The question is which of 9 crystals of space group R3m has a band gap of 0.58 eV, within 0.04 eV. The band gap is calculated with LDA in GPAW, one candidate after the other. Before these calculations, all structures had been relaxed with r2SCAN.

The mean atomic mass is already known for each candidate:

| candidate | mean atomic mass (u) |
|---|---|
| CdZnS2 | 60.5 |
| GaInP2 | 61.6 |
| Zn2SeS | 60.4 |
| GaInAs2 | 83.6 |
| GaInSb2 | 107.0 |
| GaInN2 | 53.1 |
| AlCu2Ag | 65.5 |
| ZnGeAs2 | 72.0 |
| ScBiO3 | 60.4 |

Among crystals of space group R3m, a higher mean atomic mass mostly goes with a smaller band gap. Earlier results show this, and the search uses it. The first candidate is GaInP2. Its band gap comes out as 0.53 eV. The result is below the target. Next is Zn2SeS, whose mean atomic mass is lower, at 60.4 u. It gives 1.25 eV. Too high. We pick a candidate with a higher mean atomic mass, CdZnS2 (60.5 u). The result is 1.06 eV. The search ends without a match. Based on the results so far and the search rule, the wanted crystal should have a mean atomic mass between 60.5 u and 61.6 u. No untried candidate has a mean atomic mass in that range. The closest result was for GaInP2, with 0.53 eV.